## Finding the pressure at which CdS (zinc blende) reaches a target volume per atom

We now ask at which pressure the volume per atom of CdS (zinc blende) reaches 22.511 Å³, to within 0.100 Å³, and we answer this with calculations using PET-MAD-S 1.6+D3(BJ) in UPET. The only settings at which we can run the calculation are 0, 2, 4 and 8 GPa.

Our first run is made at 0 GPa and returns 24.985 Å³. To correct a value that is too high, we use the fact that pressure lowers the volume per atom. It points to 4 GPa as the next setting, for which we find 23.585 Å³. By a linear estimate from the last two runs, the target should lie at about 7.1 GPa. The run at 8 GPa, the nearest setting available, gives 22.518 Å³. Since this is within the tolerance of the target, the search ends at this point.

All of the runs described above appear in the table below, which keeps them in the order in which they were made.

| pressure (GPa) | volume per atom (Å³) |
|---|---|
| 0 | 24.985 |
| 4 | 23.585 |
| 8 | 22.518 |